# Strain along [001] under uniaxial stress as a control on the transverse strain of CdCoIrSi (P4mm)

This search targets a transverse strain of −0.13 %, within 0.03 %, for CdCoIrSi (P4mm). The variable is the strain along [001] under uniaxial stress, and MACE-MPA-0 calculations in MACE supply each value. Runs are available at -1, -0.5, +0.5 and +1 % and at no other settings.

The search starts at −0.5 %, where the result is 0.13 %.
The current result is too high, and a crystal that is stretched in one direction usually shrinks across it. The next run therefore uses +1 % and yields −0.26 %.
From the last two runs, a linear estimate gives about +0.50 %. The nearest setting we can use is +0.5 %, which yields −0.13 %.
This meets the target of −0.13 % within the tolerance, so no further runs are needed.

The runs discussed above appear in order in the following table.

| strain (%) | transverse strain (%) |
|---|---|
| −0.5 | 0.13 |
| 1 | −0.26 |
| 0.5 | −0.13 |